Suppose we need the lattice parameter b of WSnO5 (Pmn2_1) to be 3.8823 Å, within 0.0040 Å. Calculations with SevenNet-l3i5 in SevenNet tell us which pressure achieves this. Calculations are available only at the following settings: 0, 3, 6 and 9 GPa.

We begin at 0 GPa and obtain 3.8913 Å.

The value so far is too high. Since pressure usually shortens the lattice parameters, the next setting to try is 6 GPa, which gives 3.8514 Å.

The runs at 0 GPa and 6 GPa fall on either side of the target. A run at 3 GPa, between the two, gives 3.8698 Å.

The search ends without a match. The target of 3.8823 Å lies between the results for 0 GPa and 3 GPa, two neighbouring settings, yet neither is close enough. Of the two, 0 GPa comes nearest, with 3.8913 Å. Interpolating linearly between them places the target at roughly 1.3 GPa.